Matching a wanted mean nearest-neighbour distance within a set of crystals of space group C2

This search looks among 13 crystals of space group C2 for one with a mean nearest-neighbour distance of 2.4555 Å, within 0.0300 Å. Candidates are calculated one by one with r2SCAN in VASP.

All candidates have a known mean atomic mass. The table gives these values.

```json
[
  {"candidate": "Cd2TeSe", "mean atomic mass (u)": 107.8},
  {"candidate": "TiTaSi2Ge2", "mean atomic mass (u)": 71.7},
  {"candidate": "TaNb3Ga4O16", "mean atomic mass (u)": 41.4},
  {"candidate": "AlIn3Sb2As2", "mean atomic mass (u)": 95.6},
  {"candidate": "Al2GaIn5S8", "mean atomic mass (u)": 59.6},
  {"candidate": "ZrHf5C2", "mean atomic mass (u)": 126.0},
  {"candidate": "Zr3HfSe7S", "mean atomic mass (u)": 86.4},
  {"candidate": "Cu5Ag3O4", "mean atomic mass (u)": 58.8},
  {"candidate": "Ga2Cu2Te3S", "mean atomic mass (u)": 85.2},
  {"candidate": "ZrSnO4", "mean atomic mass (u)": 45.7},
  {"candidate": "YInSi2O7", "mean atomic mass (u)": 33.8},
  {"candidate": "Al3GaIn2Sb2As4", "mean atomic mass (u)": 77.0},
  {"candidate": "MgZn2CdO4", "mean atomic mass (u)": 41.4}
]
```

We choose candidates using a trend in earlier results for crystals of space group C2. In these, the mean nearest-neighbour distance is mostly larger when the mean atomic mass is higher.

First, Cd2TeSe is calculated. The result is 2.7111 Å.

The result is above the target. The next choice is Zr3HfSe7S, with a lower mean atomic mass of 86.4 u. It gives 2.6067 Å.

Joining the last two results by a straight line points to a mean atomic mass near 55.4 u. Cu5Ag3O4 is nearest among those left, with 58.8 u, and gives 1.8972 Å.

A straight line through the last two results puts the target at a mean atomic mass of about 80.5 u. Of the candidates left, Al3GaIn2Sb2As4 comes nearest, with 77.0 u. It gives 2.5441 Å.

A straight line through the last two points suggests a mean atomic mass of about 74.5 u. The candidate left that comes nearest is TiTaSi2Ge2, with 71.7 u. It gives 2.5769 Å.

Against the rule of thumb, TiTaSi2Ge2 gives a value further from the target. The mean atomic mass does not tell the whole story. We continue. Since the value is too high, we move to a lower mean atomic mass. The candidate is Al2GaIn5S8 (59.6 u), which gives 2.4598 Å.

This crystal is the one we looked for. The search ends here.